It is to be determined at which biaxial strain in the (001) plane the strain normal to the plane of MgZn2CdO4 (Amm2) reaches 2.290 %, within 0.200 %. This is answered by calculations with PBE in VASP 6.6.1. Calculations can be performed only at -2.4, -1.2, +1.2 and +2.4 %.

The search is started at -1.2 %, where 1.174 % is found. The value obtained so far is too low. Since a crystal that is stretched in a plane usually gets thinner across it, the next run is made with -2.4 %, which gives 2.376 %.

The target is thereby met within the tolerance, so no further runs are made. Interpolating between the calculated points, the setting for exactly 2.290 % is estimated to be about -2.31 %.